The search covers 12 crystals of space group R3 and seeks an effective hole mass of 2.23 mₑ, within 0.07 mₑ, using r2SCAN in VASP 6.6.1 for one candidate after another.

The table below lists the band gap for each candidate, taken from earlier calculations.

| candidate | band gap (eV) |
|---|---|
| MgCdGeSnO6 | 2.29 |
| TaNbAg2O6 | 2.26 |
| AlGa3S6 | 1.60 |
| ScInBi2O6 | 3.38 |
| RhIr3Sb4Se4 | 1.15 |
| Sc2GaInS6 | 2.03 |
| ScAl2GaSe6 | 1.13 |
| Hg2Ge2N3Cl3 | 0.55 |
| MgCdSn2O6 | 2.43 |
| AlIn5N6 | 0.63 |
| Nb2PbO6 | 3.00 |
| RbKSn8P6O24 | 4.11 |

In earlier results for crystals of space group R3, the effective hole mass is mostly larger when the band gap is larger. The candidates are chosen with this in mind.

The first result, for AlGa3S6, is 0.60 mₑ. That is too low, so the next candidate has a larger band gap: ScInBi2O6, with a band gap of 3.38 eV. It gives 3.23 mₑ. A straight line through the last two results puts the target at a band gap of about 2.70 eV. Among the remaining candidates, MgCdSn2O6 comes nearest (2.43 eV) and gives 2.21 mₑ. This crystal meets the target of 2.23 mₑ, so no further candidate follows.